On the choice of share of Ru replaced by Co that gives HfRuB (P-62m) a desired lattice parameter a

This section follows a search for the share of Ru replaced by Co that gives HfRuB (P-62m) a lattice parameter a of 5.968 Å, within 0.020 Å, the lattice parameter a being calculated with LDA in SIESTA. The search is confined to the settings 0, 33.3, 66.7 and 100 %, since these are the only ones at which a run can be made.

The first run, at 0 %, gives 6.425 Å. The search began at an end of the available settings, where the result proved too high. With every remaining option on the opposite side, the natural next step was 33.3 %, and it produced 6.267 Å. Taking the last two results as lying on a straight line gives an estimate of about 96 % for the target. The closest setting available is 100 %, where the calculation gives 5.965 Å. This meets the target 5.968 Å within the tolerance, which concludes the search after three runs.

The runs described above are collected in the following table in the order in which they were carried out.

\begin{tabular}{lr}
\hline
share replaced (\%) & a (Å) \\
\hline
0 & 6.425 \\
33.3 & 6.267 \\
100 & 5.965 \\
\hline
\end{tabular}